## Which biaxial strain in the (0001) plane gives TaN (WC type) the wanted density

Finding the biaxial strain in the (0001) plane at which the density of TaN (WC type) is 15.29 g/cm³, within 0.03 g/cm³, took several MACE-MPA-0 calculations in MACE 0.3.16, which I describe below. Runs are possible only at -3, -2, -1 and 0 %, so that is the set of settings to choose from.

My starting point was 0 %, and the result there was 14.91 g/cm³.

Since the value was too low and stretching a crystal usually lowers its density, the sensible next step was -2 %. It gave 15.30 g/cm³.

Since this lies within the tolerance, the search was complete after two runs.

An interpolation between the runs puts exactly 15.29 g/cm³ at around -1.95 %.